Finding the strain along [110] under uniaxial stress that gives Cu2O (Pn-3m) a chosen minimum direct gap

The task is to find the strain along [110] under uniaxial stress at which Cu2O (Pn-3m) has a minimum direct gap of 1.04 eV, within 0.01 eV, using G0W0@PBE in ABINIT 10.8.3. Before these calculations, all structures had been relaxed with PBEsol. The choice is limited to 0, +1.5, +3 and +4.5 %, since runs are possible only there.

The first result, at +4.5 %, is 0.96 eV.

Too low at the end of the range: the first run leaves only one side to search. Running +1.5 % next gives 1.04 eV. The search therefore ends, since the result is within the tolerance.